**Screening crystals that contain cadmium for a specified band gap**

The task is to find, among 8 crystals that contain cadmium, a crystal with a band gap of 2.816 eV within 0.080 eV. We use PBEsol in VASP 6.6.1 and treat the candidates one by one.

For each candidate, the mean nearest-neighbour distance is already known from previous calculations. The table collects these values.

```
candidate,structure,mean nearest-neighbour distance (Å)
CaTiCd4Sb4,P2/m,2.89
ZnAl3GaCdO8,R3m,1.95
Mg2Zn3CdO6,R3,1.98
CaLaCd2,Heusler,3.31
Mg2Cd2TeSe3,C2,2.61
Cd2Hg6Te6SeS,R3m,2.70
MgZn2CdO4,I-42m,2.00
HfCdO3,Cm,2.10
```

The choice of the next candidate follows a trend seen in earlier results for crystals that contain cadmium: a larger mean nearest-neighbour distance mostly comes with a smaller band gap.

The first candidate is HfCdO3, and its band gap comes out as 2.084 eV.

Since the result falls short of the target, the next candidate has a smaller mean nearest-neighbour distance. We take Mg2Zn3CdO6 (1.98 Å) and find 1.187 eV.

Contrary to the rule of thumb, Mg2Zn3CdO6 takes us further from the target. The mean nearest-neighbour distance alone does not decide the outcome, and the search goes on. We are below the target and move to ZnAl3GaCdO8, whose mean nearest-neighbour distance of 1.95 Å is smaller. This gives 2.816 eV.

This is the crystal the search looks for, and the search ends after three runs.